Using LDA in the unnamed code, I compute the density of one candidate after another among 10 crystals of space group I4/mmm that contain silicon until one is at 1.978 g/cm³ to within 0.400 g/cm³. The mean atomic mass is already known for every candidate and is listed below.

| candidate | mean atomic mass (u) |
|---|---|
| SiO2 | 20.0 |
| YRh2Si2 | 70.2 |
| LaIr2Si2 | 115.9 |
| MoSi2 | 50.7 |
| ScCo2Si2 | 43.8 |
| YOs2Si2 | 105.1 |
| YRu2Si2 | 69.4 |
| YIr2Si2 | 105.9 |
| WSi2 | 80.0 |
| Si | 28.1 |

From what I have seen before for crystals of space group I4/mmm that contain silicon, the mean atomic mass and the density tend to rise together. I pick candidates on that basis.

I started with YRh2Si2 and got 7.455 g/cm³. Too high. I moved to SiO2, whose mean atomic mass is lower (20.0 u), and got 1.927 g/cm³. Good enough: this crystal meets the target, and it took two runs.